This search concerns ZrWO5 (I4mm) and its change in volume per atom. The target is -5.8 %, with a tolerance of 0.7 %. The setting to vary is the pressure, and the runs use LDA in VASP. The only settings that can be computed are 2.5, 5, 7.5 and 10 GPa.

We begin with a run at 2.5 GPa. This gives -1.8 %.

With the starting setting at the edge of what is available and its result above the target, the search can only proceed in one direction. It moves to 5 GPa, where the calculation returns -3.6 %.

The last two runs define a straight line. That line meets the target at about 8.1 GPa. The next run is at the nearest available setting, 7.5 GPa, and gives -5.7 %.

This is within the tolerance of the target. The search stops here.